For ZrSnS4 (P2/m), runs with PBE+D3(BJ) in VASP were used to locate the share of S replaced by P that gives a lattice parameter a of 5.23 Å ± 0.03 Å. Calculations are available only at the following settings: 0, 6.25, 12.5 and 25 %.

The run at 12.5 %, the first of the series, gives 5.47 Å. Being too high, the result calls for a second run. With no direction known from one run, 0 % is chosen, giving 5.72 Å. A linear estimate from the last two results places the target near 24.5 %. The closest setting, 25 %, gives 5.22 Å. The search therefore ends, having required three runs in total.